**Finding the right share of Hf replaced by Zr for the lattice parameter a of Hf3SeS5 (single layer)**

For Hf3SeS5 (single layer), we want a lattice parameter a of 6.295 Å (within 0.002 Å) and ask which share of Hf replaced by Zr gives it. Calculations with PBEsol in GPAW 26.7.0 were used to find out. Only the settings 0, 33.3, 66.7 and 100 % were possible for the runs.

The first run, at 33.3 %, gives 6.281 Å. This is too low, and one run cannot tell us which way to go, so we tried 0 % next. It gives 6.265 Å.

From a straight line through the last two runs we expect the target at about 62 %. The nearest setting is 66.7 %, giving 6.296 Å. That is within the tolerance, so the search stops here.